## Finding a chosen formation energy among crystals that contain magnesium

Here we look for a crystal among 8 crystals that contain magnesium with a formation energy of -1.66 eV/atom, within 0.06 eV/atom, calculating the formation energy with MACE-MPA-0 in MACE candidate by candidate.

From earlier calculations, the candidates have the following values of mean nearest-neighbour distance.

\begin{tabular}{lrr}
\hline
candidate & structure & mean nearest-neighbour distance (Å) \\
\hline
MgHgGe2As4 & I-4 & 2.528 \\
Mg2CdSnO4 & P4/mmm & 2.261 \\
Mg3Zn4CdSe8 & Pm & 2.529 \\
Mg4CdPdAs4 & Pm & 2.659 \\
BaMgGa4 & Pmmm & 2.741 \\
Sr3MgNb2O9 & P-3m1 & 2.159 \\
MgZn3Se4 & Pm & 2.500 \\
Mg2Sc6O & Fm-3m & 2.460 \\
\hline
\end{tabular}

Earlier results for crystals that contain magnesium show that those with a larger mean nearest-neighbour distance mostly have a higher formation energy, which helps guide the choice.

The search starts with MgZn3Se4, which gives -0.85 eV/atom. That is too high, so the next candidate has a smaller mean nearest-neighbour distance: Mg2CdSnO4, with 2.261 Å. It gives -1.70 eV/atom. This is the crystal that was being looked for, so the search ends here.